**Screening crystals of four elements for a target formation energy**

Our question: which of 10 crystals of four elements has a formation energy of -3.054 eV/atom, within 0.100 eV/atom? We calculate the formation energy for one candidate at a time, with SevenNet-0+D3(BJ) in SevenNet.

We already know the mean atomic mass for every candidate. Here it is:

| candidate | mean atomic mass (u) |
|---|---|
| PrBiSe2Cl2 (P4mm) | 96 |
| Ba3ZrSn2O9 (P-3m1) | 59 |
| Ca2ScNbO6 (P4/mmm) | 31 |
| In8TeSe4S3 (P3m1) | 91 |
| Hf2TiSnO8 (Immm) | 54 |
| YSc2AlN4 (I-4m2) | 33 |
| Al2GaInO6 (P-6m2) | 33 |
| MgZnCdTe3 (P3m1) | 97 |
| LiHf2BiO6 (P4/mmm) | 67 |
| HfSnPb2O6 (C2/m) | 81 |

Among crystals of four elements, a higher mean atomic mass mostly goes with a higher formation energy. This guides our choice. Our first calculation is for HfSnPb2O6. It gives -2.118 eV/atom. Too high, so the next pick has a lower mean atomic mass. That is Hf2TiSnO8, at 54 u, and it comes out at -3.010 eV/atom. Hf2TiSnO8 gives -3.010 eV/atom. That meets the target of -3.054 eV/atom. It took two runs.